## Identification of a crystal with a specified volume per atom among crystals of space group R-3m

This search concerns 12 crystals of space group R-3m, of which one with a volume per atom within 0.7 Å³ of 31.8 Å³ is to be found. Each candidate is evaluated separately in VASP 6.6.1 with PBEsol. The table below lists the candidates together with their mean atomic mass, which is available beforehand.

```
candidate	mean atomic mass (u)
Mg6As3P	40.2
ZnNi4O5	38.0
KLuS2	69.5
LiMg2Au	63.1
SrPbS2	89.7
Cu2SeO	55.5
HfNb3N4	64.2
TlCuF4	57.3
BiSb3	143.6
Co3RuSi8	41.9
Y4GaN5	49.5
Li3AgF4	25.6
```

In earlier results for crystals of space group R-3m, the mean atomic mass and the volume per atom mostly rise together: a higher mean atomic mass goes with a larger volume per atom. This trend is used in selecting the next candidate. The search begins with TlCuF4, giving 12.9 Å³. As the last result is too low, BiSb3, with a higher mean atomic mass (143.6 u), was calculated next and gave 31.3 Å³. This crystal reproduces 31.8 Å³ within the tolerance and is therefore the one that was looked for.